Calculations with rev-vdW-DF2 in Quantum ESPRESSO search 13 crystals of four elements for a density of 5.92 g/cm³, within 0.20 g/cm³, one candidate at a time.

Each candidate's mean atomic mass is known in advance, as the following table shows.

```
candidate           mean atomic mass (u)
TaSiSnC (R3m)                      84.94
TaWTeS3 (P3m1)                     98.09
BePb4Se4S (I4mm)                  118.58
WSn3Se5S3 (P3m1)                   85.92
HfPbCO (P3m1)                     103.42
TiCuPbO4 (I4mm)                    54.66
AlB3AsN3 (Imm2)                    22.04
Ta3MoTe2Se6 (Pmm2)                113.99
TaPtTe2Se2 (P3m1)                 131.53
Hf3SnTe6Se2 (P3m1)                131.48
ZnPbBiCl (P-6m2)                  129.25
Ti3WTe6Se2 (P3m1)                 104.25
Si4GeSn2C5 (P3m1)                  40.20
```

The choice follows a trend from earlier results for crystals of four elements: those with a higher mean atomic mass mostly have a higher density.

1. A calculation for ZnPbBiCl, the first candidate, yields 7.74 g/cm³.
2. Since the value is too high, the search moves to WSn3Se5S3, whose mean atomic mass is lower at 85.92 u. Its result is 6.00 g/cm³.

With this result, the search has found the crystal it looks for.